Which pressure gives Ga3Au (Pm-3n) a mean nearest-neighbour distance of 2.6373 Å, to within 0.0050 Å? SevenNet-l3i5 runs in SevenNet settle this. Runs are possible only at the following settings: 0, 2.5, 5 and 10 GPa.

First run: 0 GPa, giving 2.7304 Å. 2.5 GPa is chosen next, because the value is too high and pressure usually brings the atoms closer together. It gives 2.7025 Å. The last two runs give a linear estimate of about 8.3 GPa. At 10 GPa, the nearest available setting, the result is 2.6369 Å. At 10 GPa the value is 2.6369 Å, which meets the target of 2.6373 Å. The search took three runs.

The runs above, listed in the order in which they were carried out:

| pressure (GPa) | mean nearest-neighbour distance (Å) |
|---|---|
| 0 | 2.7304 |
| 2.5 | 2.7025 |
| 10 | 2.6369 |